At which biaxial strain in the (110) plane does the band gap of PbO (P4/nmm) reach 1.915 eV, within 0.020 eV? This is answered with HSE06 calculations in VASP 6.6.1. These values rest on structures relaxed earlier with r2SCAN+rVV10. Possible runs are restricted to the settings -1.5, 0, +1.5 and +3 %.

The first run, at -1.5 %, gives 1.734 eV.

Next run: 0 %, which gives 1.911 eV. It was chosen because the first run used a setting at one end of the range and gave too low a value, so all remaining candidates lie on one side.

The result falls within the tolerance. No further runs are needed.